To find a crystal among 11 crystals that contain barium with a band gap of 5.30 eV, within 0.20 eV, the candidates were calculated one by one with optB86b-vdW, using VASP 6.6.1. The structures used here had previously been relaxed with PBEsol.

The search made use of the mean atomic mass, known for every candidate, as listed in the following table.

```
candidate              mean atomic mass (u)
BaSrFeBiO6 (F-43m)                     58.6
Ba2GeSnF12 (C2/m)                      43.4
Ba3SrSi8 (Cmmm)                        60.4
Ba2Sr2ZrHf3O12 (P4mm)                  63.4
BaTiS4 (C2/c)                          52.2
BaMn2Sn2 (I4/mmm)                      96.9
Ba3In2O6 (I4/mmm)                      67.1
Ba2TiOF6 (Cc)                          45.3
Ba2GePbF12 (C2/m)                      48.9
BaCaS2 (R-3m)                          60.4
BaHfAl2O6 (I-42m)                      46.6
```

Among crystals that contain barium, earlier results had shown that a higher mean atomic mass was mostly accompanied by a smaller band gap. I used this to choose the next candidate.

The first candidate was Ba2TiOF6, whose band gap came out as 3.90 eV. Since the result was too low, the next candidate was chosen with a lower mean atomic mass. This was Ba2GeSnF12 (43.4 u), which gave 5.36 eV. The search therefore ended with this crystal, which came within the tolerance of the target.